For Cu2ZnSnSe4 (I-4), we looked for the biaxial strain in the (001) plane at which the density was 5.85 g/cm³, give or take 0.01 g/cm³. We ran PBEsol in Quantum ESPRESSO 7.5 at one setting after another. We could only run calculations at -2.25, -1.5, -0.75 and 0 %, so we limited the search to these settings.

We began with a run at 0 %, which gave 5.75 g/cm³.

At this point the value was too low. We knew that stretching a crystal usually lowers its density, so we chose -1.5 % as the next setting, on the side that this pointed to. It gave 5.81 g/cm³.

A straight line through the last two runs reached the target at about -2.50 %. The nearest setting available was -2.25 %, which gave 5.85 g/cm³.

This met the target of 5.85 g/cm³ within the tolerance, so we stopped.

To review the procedure, the table below shows every run in the order in which it was performed.

| strain (%) | density (g/cm³) |
|---|---|
| 0 | 5.75 |
| -1.5 | 5.81 |
| -2.25 | 5.85 |